Linear thermal expansion coefficient at 300 K among crystals of the Cu3Au type that contain rhodium

Task: among 8 crystals of the Cu3Au type that contain rhodium, find one with a linear thermal expansion coefficient at 300 K of 13.4 ×10⁻⁶/K, within 0.2 ×10⁻⁶/K. Each candidate is calculated in turn with PBEsol in Quantum ESPRESSO.

Earlier calculations give the formation energy of each candidate. The table lists them.

| candidate | formation energy (eV/atom) |
|---|---|
| Ag3Rh | 0.24 |
| NbRh3 | −0.55 |
| HfRh3 | −0.76 |
| TiRh3 | −0.65 |
| Al3Rh | −0.49 |
| TaRh3 | −0.63 |
| ZrRh3 | −0.71 |
| Au3Rh | 0.16 |

For crystals of the Cu3Au type that contain rhodium, those with a higher formation energy mostly have a larger linear thermal expansion coefficient at 300 K. This guides the choice. NbRh3 is calculated first. Its linear thermal expansion coefficient at 300 K is 7.3 ×10⁻⁶/K. The result is below the target. We pick a crystal with a higher formation energy. This is Ag3Rh, at 0.24 eV/atom. It gives 13.4 ×10⁻⁶/K. So this is the crystal we wanted. It meets 13.4 ×10⁻⁶/K.